**Finding the pressure at which NaBr (rock salt) reaches a target elastic constant C11**

To answer at which pressure the elastic constant C11 of NaBr (rock salt) reaches 110.76 GPa within 3.00 GPa, runs with PET-OMAD-S in UPET 0.3.1 are carried out. Within this work, runs are possible at 0, 2, 4 and 6 GPa and at no other settings.

First, 0 GPa is tried, giving 44.69 GPa. Because the opening run already used the outermost setting and came out too low, the search could move in one direction only. The next run used 4 GPa, with the result 85.68 GPa.

Drawing a straight line through the last two results puts the target at about 6.4 GPa, so the next run is at 6 GPa, the nearest setting available. It gives 110.08 GPa. Since this result is close enough to the target of 110.76 GPa, the search ends.